### Selecting among crystals that contain indium by band gap

Among 12 crystals that contain indium, one is sought whose band gap is 0.6 eV, within 0.1 eV. Each candidate is calculated in turn, using r2SCAN in VASP.

The following table collects known values. It lists the mean nearest-neighbour distance of each candidate, as found in earlier calculations.

```
candidate	mean nearest-neighbour distance (Å)
LuAl4In3O12 (R3)	1.933
Ga4In2As5P (Cm)	2.456
AgInTe2 (P-4m2)	2.794
In4As3P (Amm2)	2.604
InPd2 (P6_3/mmc)	2.685
In5Ag4Sn3 (Cm)	2.933
Sc6AlInN8 (P2)	2.196
In6As3P2N (P3m1)	2.491
GaInN2 (Pna2_1)	2.001
In3BSb2As2 (Amm2)	2.471
AlInBi2 (P-4m2)	2.808
Al5InP6 (Cm)	2.375
```

Earlier results for crystals that contain indium show that those with a larger mean nearest-neighbour distance mostly have a smaller band gap. This guides the choice.

1. The first calculation is for AgInTe2. Its band gap is 0.2 eV.
2. Since this is too low, InPd2 is chosen next. Its mean nearest-neighbour distance, 2.685 Å, is smaller. It gives 0.0 eV.
3. For InPd2, the value moved away from the target, against the rule. The mean nearest-neighbour distance alone does not decide the result. The search continues. Since the value is below the target, a candidate with a smaller mean nearest-neighbour distance follows: In6As3P2N, at 2.491 Å. Result: 0.0 eV.
4. This lies below the target. A crystal with a smaller mean nearest-neighbour distance is tried next: Al5InP6, at 2.375 Å. The result is 1.7 eV.
5. By a linear estimate, the target needs a mean nearest-neighbour distance of about 2.450 Å. Among the remaining crystals, Ga4In2As5P is closest (2.456 Å). It gives 0.6 eV.

So this crystal meets the target of 0.6 eV. The search stops.